Which of these 13 crystals that contain aluminium has a volume per atom of 13.0 Å³, give or take 0.5 Å³? One candidate at a time, MACE-MPA-0+D3(BJ) calculations in MACE answer that. Each candidate's mean atomic mass is already available and listed here.

| candidate | structure | mean atomic mass (u) |
|---|---|---|
| Al4As3PO16 | I-4 | 25.8 |
| Al3GaSe6 | R3 | 62.4 |
| NaAl2AgSe4 | I-4 | 62.6 |
| GaAlAs2 | P3m1 | 61.6 |
| ScAlO3 | R-3c | 24.0 |
| Al3Ga2InAs5P | Cm | 61.7 |
| AlIn3Sb2As2 | C2 | 95.6 |
| Ce2AlGaO6 | R-3 | 47.3 |
| AlFeBi2O6 | R3 | 59.7 |
| Al2GaInN4 | P-4m2 | 36.8 |
| Ca2Al7GaO14 | P1 | 23.4 |
| Al5AgSe8 | F-43m | 62.5 |
| ZnAlTlO4 | R3m | 51.5 |

For crystals that contain aluminium, earlier results suggest that a higher mean atomic mass usually comes with a larger volume per atom, so the choice follows that trend.

1. The first candidate is GaAlAs2, and its volume per atom comes out as 22.9 Å³.
2. With the last result too high, Al4As3PO16 follows (mean atomic mass 25.8 u, which is lower), and it gives 16.2 Å³.
3. Since the result is above the target, I picked Ca2Al7GaO14, with a lower mean atomic mass of 23.4 u, and got 12.7 Å³.

This crystal matches 13.0 Å³ within tolerance, which ends the search.